The search covers 16 crystals that contain germanium, with the aim of finding a minimum direct gap of 0.8 eV (tolerance 0.1 eV). Candidates were calculated one after another with PBEsol in VASP. The table below lists the mean nearest-neighbour distance of each candidate as known from earlier calculations.

```
candidate   structure  mean nearest-neighbour distance (Å)
Hf2GeSnO8          P2                                1.971
ZnCu2GeS4      Pmn2_1                                2.259
K3AuGe4          Pmmn                                2.831
Ca4GeBr4        P-43m                                2.910
Ge5PbC6          P3m1                                1.988
CsGeCl3           R3m                                2.688
Ca2ZrGeO6        Amm2                                1.964
Si3Ge2PbN8         Pm                                1.786
SrTi2GeO6        P4mm                                1.941
K2Hg3Ge2S8         C2                                2.385
MgBe3Ge4P8         C2                                2.221
Hf3Ge3N8           C2                                1.888
Ga2In2GeO8       C2/m                                1.881
Y2MgGeO6       P4/mmm                                1.988
TiGeC2         P6_3mc                                1.992
Ge3Bi2O9       P6_3/m                                1.809
```

Earlier results for crystals that contain germanium show that those with a larger mean nearest-neighbour distance mostly have a smaller minimum direct gap. This trend guided the choice of candidates.

Starting with TiGeC2, the minimum direct gap comes out as 1.3 eV.

The result is too high. The next candidate, MgBe3Ge4P8, has a larger mean nearest-neighbour distance (2.221 Å) and gives 1.0 eV.

Connecting the last two results by a straight line gives a mean nearest-neighbour distance of about 2.374 Å for the target. The next candidate, K2Hg3Ge2S8 (2.385 Å), gives 2.0 eV.

Contrary to the expected trend, the result for K2Hg3Ge2S8 is further from the target. The mean nearest-neighbour distance is therefore not all that counts. Further candidates were calculated. To lower the result, a candidate with a larger mean nearest-neighbour distance was selected: Ca4GeBr4, with 2.910 Å. It gives 0.4 eV.

Linear estimate: a mean nearest-neighbour distance of about 2.779 Å. Nearest remaining candidate: K3AuGe4, with 2.831 Å. Result: 0.8 eV.

This crystal is the one sought, and the search ends after five runs.